The biaxial strain in the (001) plane is sought at which the band gap of InS (C2/m) comes to 0.52 eV, to within 0.02 eV. Runs use rev-vdW-DF2 with VASP. All crystal structures are those relaxed with PBE+D3(BJ) before the present runs. The answer is limited to the computed settings, which are -1, -0.5, 0, +0.5 and +1 %.

A first calculation at -0.5 % yields 0.77 eV.

Above target, direction unknown: a run at +0.5 % gives 0.59 eV.

A straight line through the last two runs reaches the target at about +0.89 %. The nearest available setting, +1 %, gives 0.51 eV.

This satisfies the tolerance. No more settings are tried.